Among 8 crystals of space group P4/mmm, one with a density of 8.45 g/cm³ (within 0.20 g/cm³) is sought. Candidates are calculated one after the other with PET-OMAD-S in UPET 0.3.1. Already known for each candidate is the mean atomic mass, as listed here:

| candidate | mean atomic mass (u) |
|---|---|
| TiTaN2 | 64.2 |
| Mg2SnPBr3 | 62.6 |
| ScAlIn2 | 75.4 |
| InCu | 89.2 |
| SrMg4Si3 | 33.6 |
| K2IF | 56.0 |
| Sr2TiNbO6 | 41.2 |
| AlIn | 70.9 |

Previous results on crystals of space group P4/mmm were used as a guide. For these, a higher mean atomic mass has mostly been accompanied by a higher density.

Starting with AlIn, a value of 5.57 g/cm³ is found. Too low a value is obtained, so the search moves to a higher mean atomic mass. InCu, at 89.2 u, gives 8.90 g/cm³. As the result is above the target, ScAlIn2 was chosen next for its lower mean atomic mass (75.4 u). This gives 6.17 g/cm³. The search is concluded without a match. Based on the results so far and the selection rule used, the sought crystal should have a mean atomic mass between 75.4 u and 89.2 u, but none of the untried candidates falls in that range. The closest result, 8.90 g/cm³, was obtained for InCu.